# LiMo3S6 (P-3m1): the pressure needed for a target volume per atom

Calculations with GFN1-xTB in tblite determine at which pressure the volume per atom of LiMo3S6 (P-3m1) reaches 15.225 Å³, to within 0.050 Å³. Only the settings 0, 1.5, 3 and 4.5 GPa can be computed.

Starting at 0 GPa, the value is 16.209 Å³.

So far the result is too high. Because pressure lowers the volume per atom, the search moves to 3 GPa. The result there is 15.507 Å³.

The linear estimate from the last two runs is about 4.2 GPa. The closest setting available is 4.5 GPa, which gives 15.237 Å³.

The value falls within the tolerance, and no further runs are needed.